# Screening crystals of space group C2 for a target minimum direct gap

We want to find, among 10 crystals of space group C2, one whose minimum direct gap is 1.0 eV to within 0.1 eV. Each candidate is calculated in turn with PBEsol in the unnamed plane-wave code. Below is the formation energy of every candidate as obtained in earlier calculations.

\begin{tabular}{lr}
\hline
candidate & formation energy (eV/atom) \\
\hline
GeC3O8 & -1.132 \\
AlGaAg2As2I2 & -0.182 \\
LiTaP3HO10 & -2.012 \\
Li4TiCO6 & -2.226 \\
Cd2Ge2AsP3 & -0.086 \\
Si3GeO8 & -2.546 \\
LuYTa2O8 & -3.313 \\
SiSn3O8 & -1.849 \\
Al2Ag2TeSe3 & -0.494 \\
ZnCd2S3 & -0.698 \\
\hline
\end{tabular}

To pick candidates, we rely on what earlier results for crystals of space group C2 show: those with a higher formation energy mostly have a smaller minimum direct gap.

A first calculation for GeC3O8 gives a minimum direct gap of 4.2 eV. The target lies below this value. The next crystal should have a higher formation energy, and Cd2Ge2AsP3, at −0.086 eV/atom, is chosen. Its result is 0.5 eV. Fitting a straight line through the two most recent results gives a formation energy of about −0.227 eV/atom, and the nearest remaining candidate, AlGaAg2As2I2 at −0.182 eV/atom, yields 0.6 eV. Below target. A candidate with a lower formation energy is taken: Al2Ag2TeSe3, formation energy = −0.494 eV/atom, giving 1.0 eV. That matches the target of 1.0 eV closely enough, and this crystal is the one the search was after.